This search covers 16 crystals of space group P6/mmm. The target is a density of 2.3 g/cm³, with a tolerance of 0.4 g/cm³, and I calculate the candidates singly with PBE in the unnamed plane-wave code. Here is the mean atomic mass of every candidate, known in advance.

| candidate | mean atomic mass (u) |
|---|---|
| Zr2WGe2 | 102 |
| LuPdO2 | 78 |
| Li2Si4P | 22 |
| Si2C | 23 |
| YN | 51 |
| KI2 | 98 |
| Cs2RhC | 95 |
| Hf2H3 | 72 |
| GeAs5 | 75 |
| Li2Ta | 65 |
| ZrC2 | 38 |
| Pd4Os | 123 |
| MgO | 20 |
| PtGe | 134 |
| LiSi2B3 | 16 |
| TiSi2 | 35 |

For crystals of space group P6/mmm, the density is mostly higher where the mean atomic mass is higher, according to earlier results. This guided my choice.

I started with LiSi2B3. Its density comes out as 1.5 g/cm³. The value is below the target. I therefore chose Si2C, with its higher mean atomic mass of 23 u, and got 2.2 g/cm³. This crystal meets the target of 2.3 g/cm³, and I stopped the search here.